Our task is to find the biaxial strain in the (0001) plane that brings the strain normal to the plane of Ge5Sn3 (P3m1) to -0.38 %, within 0.04 %. Each trial is a calculation with PET-OMat-S, run in UPET 0.3.1. Not every setting can be computed. The runs are limited to -1, -0.5, +0.5 and +1 %.

A first calculation at -0.5 % gives 0.20 %.

Here the result is too high. Since a crystal that is stretched in a plane usually gets thinner across it, we can tell where to look rather than guess. The next run uses +1 %, and it yields -0.36 %.

This meets the target of -0.38 % within the tolerance. The search took two runs.